We want the strain along [0001] under uniaxial stress at which LaAgO2 (R-3m) has a mean nearest-neighbour distance of 2.110 Å, within 0.001 Å. To find it, runs are made with PET-OMAD-S in UPET. Calculations can be run only at the following settings: -2, -1, 0, +1 and +2 %.

A first calculation at -2 % yields 2.100 Å.

So far the result is too low. Given that stretching a crystal usually moves its atoms apart, the setting on the side indicated is 0 %, and it yields 2.110 Å.

That is close enough to the target to count, and the search ends here.